Finding the strain along [010] under uniaxial stress that gives Ga2AsP (Pmc2_1) the wanted density

For Ga2AsP (Pmc2_1), we look for the strain along [010] under uniaxial stress at which the density comes to 4.485 g/cm³, allowing 0.005 g/cm³ either way. We use PBE in VASP 6.6.1 for each calculation. For this question, the runs are limited to 0, +1.2, +2.4 and +3.6 %. Other settings cannot be computed here.

For a start, we try 0 %, which gives 4.583 g/cm³. The value so far is too high. Since stretching a crystal usually lowers its density, the next run uses +1.2 %, and it gives 4.551 g/cm³.

A straight line through the last two runs reaches the target at about +3.7 %. The nearest setting available is +3.6 %, and it gives 4.486 g/cm³. With 4.486 g/cm³ at +3.6 %, we have reached the target of 4.485 g/cm³, after three runs.